Screening crystals that contain selenium for a chosen value of the effective hole mass

To find which of 12 crystals that contain selenium reaches an effective hole mass of 0.217 mₑ within 0.010 mₑ, the candidates are calculated one by one with PBEsol+D3(BJ) in GPAW. Relaxed structures were taken from a prior step with PBEsol.

The table below lists the minimum direct gap of each candidate, taken from earlier calculations.

```
candidate	structure	minimum direct gap (eV)
BeCdSeS	P3m1	0.95
Cd4SeS3	P-43m	0.86
Zn4SeS3	P-43m	1.81
MgZn2SeS2	P3m1	1.72
MgZnSe2	R3m	1.55
NaLiSe2	P6_3/mmc	0.48
Zn3HgTe2Se2	Pmm2	0.30
Cd3SeS2	I-4m2	0.76
MgCd2Se3	Imm2	1.09
MgZn2Se3	P3m1	1.44
Be4SeS3	P-43m	4.06
Cd3Te2Se	Imm2	0.47
```

For crystals that contain selenium, earlier results indicate that a larger minimum direct gap usually comes with a larger effective hole mass. The search uses this as a guide. The first candidate is MgCd2Se3, with an effective hole mass of 0.283 mₑ. With the value too high, Cd3SeS2 follows, having a smaller minimum direct gap of 0.76 eV. It gives 0.220 mₑ. Since the result is close enough to the target of 0.217 mₑ, this is the crystal sought, found after two runs.